## Tuning the mean nearest-neighbour distance of NiPdPtRu3 (Pmm2) by biaxial strain in the (001) plane

We look for the biaxial strain in the (001) plane that brings the mean nearest-neighbour distance of NiPdPtRu3 (Pmm2) to 2.5886 Å, to within 0.0020 Å, with PBE calculations run in CP2K. No setting other than -1, 0, +1 and +2 % can be run.

A first calculation at +2 % yields 2.5531 Å.
The first run used an end setting of the range and its result was too low, so only settings on one side remain. The next is +1 %, which gives 2.5643 Å.
A straight line through the last two runs reaches the target near -1.2 %. The nearest available setting is -1 %, which gives 2.5880 Å.
The result is close enough to 2.5886 Å, and the search ends here.